Share of Sn replaced by Si and the maximum atomic spin moment of YMn6Ge2Sn4 (P6/mmm)

At which share of Sn replaced by Si does the maximum atomic spin moment of YMn6Ge2Sn4 (P6/mmm) come to 2.07 μB, within a tolerance of 0.01 μB? This is established through calculations with PBEsol using GPAW. The atomic positions and cell shapes were taken from earlier relaxations carried out with PBE. Only the settings 0, 25, 50, 75 and 100 % are accessible to calculation.

The first run, at 25 %, gives 2.09 μB. As the value is too high and the direction of change is not yet known, a second run at 0 % is performed, with a result of 2.15 μB. The previous step moved away from the target, so the search turns to 50 %, on the opposite side. This yields 2.03 μB. The search ends without a setting that meets the tolerance. The target of 2.07 μB falls between the values obtained for 25 % and 50 %, two neighbouring settings, and the nearer result is that of 25 %, namely 2.09 μB. Interpolating linearly between them gives an estimate of about 33 %.